To find out at which share of O replaced by Se the gap between filled and empty levels of GeO2 (P3_121) equals 1.820 eV within 0.030 eV, a series of PBEsol runs was made in the unnamed code. The available runs cover 0, 2.08, 4.17 and 16.67 %, and nothing in between or beyond.

At 16.67 %, the first result is 1.639 eV. At the end of the range, the first run gave a value that is too low. That leaves settings on one side only. Next is 2.08 %, which gives 1.892 eV.

A straight line through the last two runs reaches the target at about 6.2 %. The nearest available setting is 4.17 %, which gives 1.823 eV. That result is within the tolerance, which ends the search.